Calculations with PBE0@PBE in GPAW, performed for one candidate at a time, were used to find which of 11 films with (010) faces has an ionisation energy of 7.5 eV, within 0.1 eV. Each structure had been relaxed with PBEsol before the present calculations.

Below, the candidates are listed together with their band gap, taken from earlier calculations.

```
candidate        crystal structure             film  band gap (eV)
GeSnO4(010)                   Cmmm           13.1 Å            3.2
BiSbTe2S(010)                   Pm           14.7 Å            1.5
SrSnS3(010)                   Pnma            5.8 Å            3.3
MgZnO2(010)                     Cm            4.9 Å            4.6
AlGa2AsP2(010)                  Cm            3.9 Å            3.3
Zn4SeS3(010)                    Cm            9.6 Å            4.3
AlGa2N3(010)                  Immm            8.3 Å            2.8
LiGaS2(010)                 Pna2_1            3.9 Å            5.0
Na2CdSnSe4(010)               C2/m            9.9 Å            2.0
Si5Ge(010)                    Imm2  5.8 Å, H-capped            2.8
HfSnS4(010)                     Pc           12.6 Å            2.1
```

Among films with (010) faces, a larger band gap has mostly gone with a higher ionisation energy in earlier results. The search was guided by this relation.

For LiGaS2(010), the first candidate, the calculated ionisation energy is 7.7 eV. Being too high, the value calls for a smaller band gap. For Zn4SeS3(010), with 4.3 eV, the result is 7.2 eV. From the last two results, a straight line meets the target at a band gap of roughly 4.7 eV. Among those left, MgZnO2(010) is nearest with 4.6 eV, and its result is 7.5 eV. The search among crystals stopped here, with the sought crystal identified after three runs.